**Identifying a crystal with a specified formation energy among crystals that contain germanium**

The aim of this search is to find which of 11 crystals that contain germanium has a formation energy of 0.1097 eV/atom, within 0.0200 eV/atom. The formation energy is calculated for one candidate at a time with PBEsol in Quantum ESPRESSO 7.5. Earlier calculations give the following values of the volume per atom for the candidates.

| candidate | volume per atom (Å³) |
|---|---|
| MoSiGe (P4mm) | 14.05 |
| MnNiAgGe (F-43m) | 13.85 |
| Ni3Pd3Si2Ge (P-6) | 12.60 |
| Ge3Pb (P-6m2) | 26.97 |
| Pt4SiGe (P-6m2) | 14.88 |
| V3Ge (Pm-3n) | 13.01 |
| InCo4Ge3 (R3) | 12.74 |
| TiMoGe (P-62m) | 15.36 |
| CoNi3Si2Ge2 (Pm) | 12.32 |
| GeSn3 (I-42d) | 24.62 |
| Si5GeSn2 (Cmm2) | 23.56 |

The choice among the candidates draws on earlier results for crystals that contain germanium, in which those with a larger volume per atom mostly also have a higher formation energy.

The first candidate is MoSiGe, whose formation energy comes out as -0.4067 eV/atom. The result lies below the target. Accordingly, Si5GeSn2 was selected, whose volume per atom of 23.56 Å³ is larger. Its calculation yielded 0.1053 eV/atom. As this agrees with the target of 0.1097 eV/atom, the crystal in question is the one sought, found after two runs.